Selecting from films with (11-20) faces that contain oxygen by work function

Which of 9 films with (11-20) faces that contain oxygen has a work function of 6.56 eV, within 0.10 eV? We calculate the work function one candidate at a time with PBEsol in the unnamed code. Earlier calculations give the mean nearest-neighbour distance of each candidate:

```
candidate	crystal structure	film	mean nearest-neighbour distance (Å)
RuO3(11-20)	P6_322	4.7 Å	1.754
LiTiO2(11-20)	R-3m	7.2 Å	1.951
ZrHfCO(11-20)	R3m	8.1 Å	2.177
Pr2SeO2(11-20)	P-3m1	3.9 Å	2.310
CaRu2O6(11-20)	P-31m	7.8 Å	1.900
LiOsO3(11-20)	R-3c	10.2 Å	1.867
In2AgAuO4(11-20)	P-6m2	6.6 Å	2.050
La2CoCuO6(11-20)	R-3	8.2 Å	1.959
LiFeO2(11-20)	R-3m	5.6 Å	1.901
```

The choice is guided by earlier results for films with (11-20) faces that contain oxygen: those with a larger mean nearest-neighbour distance mostly have a smaller work function. We start with LiTiO2(11-20), whose work function comes out as 2.54 eV. Too low. A smaller mean nearest-neighbour distance is needed, so RuO3(11-20) (mean nearest-neighbour distance 1.754 Å) is calculated, giving 6.53 eV. The search stops here: this is the crystal sought.